# A search by effective hole mass among crystals that contain iodine

This search goes through 11 crystals that contain iodine to find an effective hole mass of 1.73 mₑ, within 0.03 mₑ. We calculate the effective hole mass with r2SCAN in GPAW for one crystal at a time. The table below lists the band gap of every candidate, taken from earlier calculations.

```
candidate	band gap (eV)
CsMnI3 (P6_3/mmc)	2.82
CsKGe2I6 (R3m)	1.17
Pb4IBr7 (Cm)	2.85
NaPbI3 (cubic perovskite)	1.63
RbPbI2Br (Pmmm)	2.56
SrCaAsI (Pmm2)	1.06
LiBiI4 (Imma)	2.02
NaI (rock salt)	4.45
TlPbI3 (Pnma)	2.67
CsPbICl2 (P4/mmm)	1.82
CsNaI2 (P-3m1)	4.16
```

Earlier results for crystals that contain iodine show that those with a larger band gap mostly have a larger effective hole mass, and this guides the choice of the next candidate. We begin with SrCaAsI and obtain 0.91 mₑ. The value falls short, so the search moves to a larger band gap. CsMnI3, at 2.82 eV, returns 1.74 mₑ. That matches the target of 1.73 mₑ, and the search stops after two runs.